### Screening crystals that contain titanium for a target formation energy

Which of 15 crystals that contain titanium has a formation energy of −2.13 eV/atom, within 0.10 eV/atom, is determined by calculating the formation energy of one candidate at a time with PBEsol in VASP.

For each candidate, the mean atomic mass is known in advance. The values are as follows.

| candidate | mean atomic mass (u) |
|---|---|
| TiSnO4 (C2) | 38.43 |
| Zr3HfTi2N6 (Cm) | 52.66 |
| TiMo2Si6 (C222) | 45.36 |
| TiTa3O8 (P2/m) | 59.89 |
| Ba2TiMoS6 (P-3m1) | 61.08 |
| KLaTi2O6 (Pmm2) | 36.97 |
| Hf2TiSi3 (P-3m1) | 81.52 |
| Ti3SnO8 (P-4) | 32.53 |
| Ca2TiPbO6 (Fm-3m) | 43.12 |
| Zr3Ti2Al (R32) | 66.06 |
| ZrTi2Pb3O9 (P4mm) | 63.50 |
| Ti4PdPt3Si4 (P-43m) | 82.96 |
| TiCuSn2O6 (R3) | 44.48 |
| ZrHf2TiS8 (I-4) | 62.71 |
| TiNi3Ru3Mo (P4mm) | 77.89 |

Earlier results show that for crystals that contain titanium the formation energy is mostly higher when the mean atomic mass is higher. The choice of candidates follows this trend. The first candidate is KLaTi2O6, with a calculated formation energy of −3.19 eV/atom. Since the value falls short of the target, the search moves to a higher mean atomic mass and takes Zr3HfTi2N6 (52.66 u). Its result is −1.92 eV/atom. From the last two results, a linear estimate locates the target at a mean atomic mass of about 50.07 u. TiMo2Si6, at 45.36 u, is the closest candidate left and gives −0.61 eV/atom. Against the rule of thumb, TiMo2Si6 lies further from the target than the previous candidate. The mean atomic mass is therefore not the only factor, and the search goes on. Since the value exceeds the target, the search moves to a lower mean atomic mass and takes TiSnO4 (38.43 u). Its result is −2.19 eV/atom. This lies within the tolerance, which identifies this crystal as the one sought.